Using GPAW 26.7.0 with WC, we search for the pressure at which the minimum direct gap of ZrTiSn2O6 (P4/mmm) equals 1.04 eV within 0.01 eV. Each crystal structure was first relaxed with PBEsol, and the calculations were then performed on the relaxed structures. Calculations can only be run at the following settings: 0, 4, 8 and 12 GPa.

At 8 GPa, the first calculation gives 1.07 eV. That value is too high, but a single run does not show in which direction to move. A second run at 12 GPa gives 1.04 eV. That is within the tolerance, so the search finishes after two runs.